**Finding the shear strain between [110] and [001] that gives La3AlC (Pm-3m) a target mean nearest-neighbour distance**

The study seeks the shear strain between [110] and [001] at which La3AlC (Pm-3m) has a mean nearest-neighbour distance of 2.8097 Å, within 0.0005 Å. We run r2SCAN+rVV10 in VASP 6.6.1 to find it. Runs are available at 0, +1.2, +2.4 and +3.6 % and at no other setting.

Our first run uses 0 % and returns 2.8158 Å. With the first run at an end setting already too high, the search continues in the one direction left open. It tries +1.2 % and obtains 2.8127 Å. A straight line through the two latest points meets the target near +2.4 %. At +2.4 %, the closest available setting, we obtain 2.8097 Å. This falls inside the tolerance, and no further run is needed.

We collect all runs in the following table, in the order in which they are made.

| strain (%) | mean nearest-neighbour distance (Å) |
|---|---|
| 0 | 2.8158 |
| 1.2 | 2.8127 |
| 2.4 | 2.8097 |